## Biaxial strain in the (0001) plane needed for a given mean nearest-neighbour distance in PbSb2O6 (P-31m)

The question here is at which biaxial strain in the (0001) plane the mean nearest-neighbour distance of PbSb2O6 (P-31m) reaches 2.059 Å, within 0.001 Å. It is answered with PBEsol calculations in VASP 6.6.1. For this question the available runs cover -4.5, -3, -1.5 and 0 % only.

The opening run is made at 0 % and comes out at 2.070 Å.

So far the result is too high. It is known that stretching a crystal usually moves its atoms apart, so -3 % is the natural next step, and it gives 2.050 Å.

Taking a straight line through the previous two runs, the target falls at about -1.6 %, and the closest setting that can be used, -1.5 %, produces 2.059 Å.

This meets the target of 2.059 Å within the tolerance, and the search is complete.